Setting the density of TaSbO5 (I4mm) by varying the pressure

Which pressure gives TaSbO5 (I4mm) a density of 5.91 g/cm³, within 0.05 g/cm³? We address this with PET-MAD-S 1.6 calculations in UPET. Calculations are available only at 0, 5, 10, 15 and 20 GPa.

We begin with 0 GPa, which gives 4.96 g/cm³.

The current result is too low. It is known that pressure raises the density. This points to 10 GPa, which yields 5.38 g/cm³.

We draw a straight line through the last two results. It reaches the target at about 22.6 GPa. At 20 GPa, the nearest option, we obtain 5.93 g/cm³.

It matches 5.91 g/cm³ within the tolerance. The search ends after three runs.